The question is which of 9 crystals that contain magnesium comes within 0.02 mₑ of an effective hole mass of 0.37 mₑ. Calculations with GLLB-SC in GPAW check one candidate at a time. Structure relaxation precedes these calculations and uses PBEsol. From earlier calculations, the candidates have the following minimum direct gaps:

```
candidate,structure,minimum direct gap (eV)
MgCd3Se2S2,Cm,2.28
MgCu2SnS4,I-4,1.51
MgPbSe2,R-3m,1.81
Mg2ZnO3,I4/mmm,5.34
BaMg2Bi2,P-3m1,1.57
Mg2SiSnN4,I-4,4.20
MgZn3Se2S2,P3m1,3.14
MgZnSeS,R3m,3.42
MgTe,wurtzite,4.57
```

For crystals that contain magnesium, earlier results link a larger minimum direct gap to a larger effective hole mass in most cases. The search uses this to pick candidates.

For BaMg2Bi2, the first candidate, the calculation gives 0.17 mₑ. Since the value is too low, we choose MgCd3Se2S2, whose minimum direct gap is larger at 2.28 eV. Its result is 0.38 mₑ. This is the crystal sought. The search takes two runs in all.